**A crystal with a wanted maximum zone-centre phonon frequency without LO shift among crystals of two elements**

Problem: which of 10 crystals of two elements has a maximum zone-centre phonon frequency without LO shift of 69.87 cm⁻¹, within 10.00 cm⁻¹? The maximum zone-centre phonon frequency without LO shift is calculated for one candidate at a time with r2SCAN in VASP 6.6.1.

Before starting, we collect the mean nearest-neighbour distance of each candidate from earlier calculations in a table.

```
candidate	structure	mean nearest-neighbour distance (Å)
LaMg	CsCl type	3.45
Si7Sn	Amm2	2.38
CdO2	Pa-3	1.77
MnSe	zinc blende	2.57
Co3Pt	Cu3Au type	2.58
PdAs2	Pa-3	2.45
SnO2	fluorite	2.20
TiAl	P4/mmm	2.81
PbBi	R-3m	3.24
HfMo	CsCl type	2.86
```

For crystals of two elements, a larger mean nearest-neighbour distance mostly goes with a lower maximum zone-centre phonon frequency without LO shift, as earlier results show. We use this to choose. Starting with Si7Sn, the calculation gives a maximum zone-centre phonon frequency without LO shift of 494.82 cm⁻¹. To bring the value down, PbBi is calculated (mean nearest-neighbour distance 3.24 Å, larger): 65.13 cm⁻¹. This is the crystal we were looking for, so the search ends.